We seek the strain along [0001] under uniaxial stress at which the volume per atom of Pb7Se3S4 (R-3m) reaches 28.54 Å³ within 0.01 Å³, using calculations with PBE in VASP. The accessible settings are limited to 0, +0.75, +1.5 and +2.25 %.

A first run at 0 % gives 28.33 Å³. As stretching a crystal usually gives it more volume and the result so far is too low, the search moves to +1.5 %, giving 28.47 Å³. A straight line through the last two runs reaches the target at about +2.25 %. The nearest available setting, +2.25 %, gives 28.54 Å³. The target of 28.54 Å³ is thus met within tolerance, after three runs.